The question is at which share of Sr replaced by Ba the volume per atom of SrS (rock salt) reaches 30.754 Å³, within 0.300 Å³. Calculations with PET-OMAD-S in UPET answer it. Runs are available only at 0, 25, 75 and 100 %.

A first run is made at 100 %. The result is 31.940 Å³. Too high a result at the end of the range leaves only one direction open. The first run gave such a result. The next run therefore uses 75 %. It yields 30.723 Å³.

The result is close enough to the target. The search took two runs. Interpolation between the runs puts the exact value of 30.754 Å³ at about 75.6 %.